The aim is to find the share of Ga replaced by Al that gives GaInSb2 (P3m1) a volume per atom of 31.737 Å³, to within 0.009 Å³. Runs with PBEsol in Quantum ESPRESSO 7.5 settle the question. Runs are available only at the following settings: 0, 33.3, 66.7 and 100 %.

The first run, at 66.7 %, gives 31.657 Å³. The value is below the target, and a single run cannot tell the direction. A second run at 33.3 % gives 31.633 Å³.

The result got further from the target, so the next try is at 100 %, on the other side, with a result of 31.734 Å³. That is within the tolerance of the target, so the search ends after three runs in total.